Which of these 10 crystals that contain sodium has an effective hole mass of 1.2 mₑ, to within 0.1 mₑ? To find out, we calculate the effective hole mass for one candidate at a time, using PBEsol in FLEUR MaX-R8.1.

Here are the candidates together with their band gaps, taken from earlier calculations.

```
candidate   structure  band gap (eV)
BaNaP           P-62m           0.80
NaLi5S3          Imm2           3.31
NaCaP           P-62m           1.28
CsNaS          P4/nmm           2.53
NaTaO2       P6_3/mmc           1.35
NaLaO2           R-3m           3.92
Na8Se3S         Pm-3m           2.09
NaCoO2           R-3m           0.84
NaScO2           R-3m           4.01
NaGa2TlTe4       I422           0.79
```

When we choose among the candidates, a pattern from earlier results helps. In crystals that contain sodium, those with a larger band gap mostly also have a larger effective hole mass.

To begin, we calculate NaLi5S3 and obtain an effective hole mass of 0.8 mₑ. Too low, so next comes NaLaO2 with a larger band gap of 3.92 eV, giving 1.2 mₑ. That is within the tolerance, which means we have found the crystal we wanted.